# Biaxial strain in the (001) plane and the mean nearest-neighbour distance of Ru2PS2Br (P2_1)

This part of the data set records a search for the biaxial strain in the (001) plane that brings the mean nearest-neighbour distance of Ru2PS2Br (P2_1) to 2.261 Å, to within 0.001 Å, using calculations with LDA in the unnamed plane-wave code. The settings available for runs are 0, +0.75, +1.5 and +2.25 %, and each run uses exactly one of them.

A first calculation at 0 % returns 2.251 Å. The result up to here was too low. Given that stretching a crystal usually moves its atoms apart, the appropriate next setting was +1.5 %, and it gave 2.261 Å. This meets the target of 2.261 Å within the tolerance, and the search stopped after two runs in total.